I wanted to find the biaxial strain in the (001) plane at which the strain normal to the plane of Na3IO (Pm-3m) reaches 1.8 %, within 0.2 %, using PBE calculations in VASP. My runs are restricted to a fixed set of settings, namely -2.4, -1.2, +1.2 and +2.4 %.

Starting point: +1.2 %, result -0.7 %. The last value was too low. Because a crystal that is stretched in a plane usually gets thinner across it, I chose -2.4 % for the next run, and it gave 1.7 %. With 1.7 % at -2.4 %, the target of 1.8 % is met after two runs.